**AlN (wurtzite): volume per atom as a function of pressure**

A search was made for the pressure that brought the volume per atom of AlN (wurtzite) to 10.242 Å³, within 0.020 Å³, using calculations with PBEsol in Quantum ESPRESSO. Runs were possible only at the following settings: 0, 2, 4 and 8 GPa.

At 0 GPa, the initial calculation yielded 10.452 Å³.

The current value was too high, and because pressure lowers the volume per atom, the search turned to the side this implied. At 4 GPa the result was 10.254 Å³.

The value was within the tolerance, so the search concluded after two runs.